This entry looks for a maximum zone-centre phonon frequency without LO shift of 623.89 cm⁻¹, to within 20.00 cm⁻¹, among 13 crystals of four elements, calculating one candidate at a time with PBE in the unnamed plane-wave code. Bulk moduli for each candidate, from earlier calculations:

| candidate | structure | bulk modulus (GPa) |
|---|---|---|
| Mg2CdHgSe4 | Pmm2 | 44.08 |
| Al4SbAs2P | Pmm2 | 64.93 |
| In4As2PN | Cm | 60.59 |
| Li2TaAsO6 | R-3 | 161.28 |
| CaMgHf2P4 | P4/mmm | 97.62 |
| CoIrSiGe | P2_1 | 157.14 |
| Li2NbVO6 | R-3 | 142.93 |
| Sn4Te2SeS | P2/m | 45.25 |
| AlIn2As2N | Imm2 | 72.11 |
| Lu2ScAlO6 | P-6m2 | 165.91 |
| ScNbInC | P6_3mc | 119.25 |
| KYHf2O6 | Fm-3m | 164.99 |
| AlGaPN | P3m1 | 105.87 |

For crystals of four elements, past results show a higher bulk modulus usually together with a higher maximum zone-centre phonon frequency without LO shift. Candidates are picked accordingly.

The search starts with KYHf2O6, whose maximum zone-centre phonon frequency without LO shift comes out at 867.26 cm⁻¹.

Above target, so the next pick is AlGaPN, whose bulk modulus, 105.87 GPa, is lower. Result: 681.71 cm⁻¹.

A linear estimate from the last two results places the target near a bulk modulus of 87.45 GPa. The closest remaining candidate is CaMgHf2P4 (97.62 GPa), which gives 399.08 cm⁻¹.

Ending the search at this point. The runs made so far, read together with the search rule, place the bulk modulus of the wanted crystal between 97.62 GPa and 105.87 GPa. No candidate left untried has a bulk modulus in that interval. The nearest we came was AlGaPN's value of 681.71 cm⁻¹.